## Matching the volume per atom of TiTa2W3 (P2/m) to a target by changing the biaxial strain in the (100) plane

Calculations with r2SCAN in VASP are used to find at which biaxial strain in the (100) plane the volume per atom of TiTa2W3 (P2/m) comes to 16.45 Å³, within 0.03 Å³. The choice of setting is limited to -1.2, 0, +1.2 and +2.4 %.

We start at 0 %. The result is 16.61 Å³.

The last result is too high, and stretching a crystal usually gives it more volume. The next setting is -1.2 %. It yields 16.43 Å³. This meets the target. At -1.2 % the value is 16.43 Å³. The search took two runs.